At which biaxial strain in the (001) plane does the density of Nb2SbAsO10 (Pm) come to 4.82 g/cm³ within 0.02 g/cm³? This was determined from a series of PET-OMAD-S calculations performed with UPET. Runs are available at 0, +1.2, +2.4 and +3.6 % and at no other settings.

Starting at 0 %, we obtain 4.88 g/cm³. The value obtained so far is too high. Since stretching a crystal usually lowers its density, the next run was made at +2.4 %, which gives 4.70 g/cm³. A straight line through the last two runs reaches the target at about +0.8 %. The nearest available setting is +1.2 %, which gives 4.79 g/cm³. Between the neighbouring settings 0 % and +1.2 % the result passes through the target of 4.82 g/cm³, but neither setting itself comes within the tolerance. The best available result is therefore that for +1.2 %, 4.79 g/cm³. On a linear interpolation, the target corresponds to about +0.8 %.